Our aim is to find the share of Ge replaced by Sn at which Ge (diamond) has a shear modulus of 25.0 GPa, within 0.1 GPa. To this end we carry out a series of PET-OMAD-S calculations in UPET. In answering this, we are restricted to the settings at which a run can be made, namely 0, 37.5, 50, 87.5 and 100 %.

Our first run is made at 87.5 % and returns 18.5 GPa. Since the result is too low and one point does not reveal the direction, we try 37.5 % next and obtain 25.3 GPa.

The target now lies between the results at 37.5 % and 87.5 %, so we try 50 %, which lies between them. It gives 25.0 GPa. The result therefore lies close enough to the target of 25.0 GPa, and we stop after three runs.